Matching a required band gap within crystals of four elements

Goal: pick, from 10 crystals of four elements, a crystal with a band gap of 3.9 eV within 0.1 eV. The band gap comes from evGW0@PBEsol runs in VASP, one candidate at a time. Before these runs, r2SCAN relaxes each crystal structure.

The table below lists the known mean atomic mass of each candidate.

```
candidate,mean atomic mass (u)
Ga2InAs2P (Imm2),72.5
AlGaIn2N4 (R3m),47.8
TiSi2GeO8 (Pm),25.4
Ca2ZrTiO6 (P4/mmm),31.5
Sc2AlInN4 (Cm),36.0
Si2GeSnO8 (Pm),31.3
YSc2InN4 (Cm),43.7
AlGa2As2P (Imm2),57.9
Ba2ZrTiO6 (P4/mmm),51.0
AlGaIn2P4 (R3m),56.3
```

The choice draws on earlier results for crystals of four elements: where the mean atomic mass is higher, the band gap is mostly smaller.

The search begins with Sc2AlInN4. Its band gap comes out at 2.6 eV. That is too low, so the next candidate has a lower mean atomic mass: TiSi2GeO8, at 25.4 u. It gives 4.1 eV. A linear estimate places the target at about 26.8 u in mean atomic mass, so we run Si2GeSnO8, whose mean atomic mass of 31.3 u is nearest. The result is 5.0 eV. Si2GeSnO8 breaks the rule of thumb and moves the value away from the target. Other factors besides mean atomic mass clearly matter, so the search proceeds. To bring the value down, we pick a crystal with a higher mean atomic mass, Ca2ZrTiO6 at 31.5 u. It gives 4.0 eV. That value meets the target, which identifies this crystal and ends the search.